## Strain along [100] under uniaxial stress required for a target mean nearest-neighbour distance of SiGe3O8 (Immm)

The strain along [100] under uniaxial stress is sought at which SiGe3O8 (Immm) has a mean nearest-neighbour distance of 1.837 Å within 0.002 Å. Each run is a rigid-ion Morse calculation in LAMMPS. The choice of setting is restricted to -3.6, -2.4, -1.2 and 0 %.

The search begins at 0 %, giving 1.857 Å.

The current value is too high. It is known that stretching a crystal usually moves its atoms apart, so the search moves to −1.2 % and obtains 1.851 Å.

The last two runs, joined by a straight line, reach the target at about −4.0 %. The run at −3.6 %, the nearest setting, yields 1.826 Å.

A linear estimate from the last two runs puts the target near −2.5 %. The closest setting available is −2.4 %, which gives 1.838 Å.

This meets the target within the tolerance, and no further runs are needed.